**Adjusting share of Ni replaced by Pt to reach a target transverse speed of sound in YNiSb (half-Heusler)**

Goal: find the share of Ni replaced by Pt at which the transverse speed of sound of YNiSb (half-Heusler) equals 2.84 km/s to within 0.03 km/s. Method: PBE calculations in the unnamed plane-wave code. The available settings are 0, 25, 50, 75 and 100 %. Values between them cannot be run.

We start at 50 %. The result is 2.49 km/s.

Too low. A single run does not say which way to change the setting, so the next run is at 0 %. It gives 2.83 km/s.

The result meets the target of 2.84 km/s within the tolerance. The search stops here.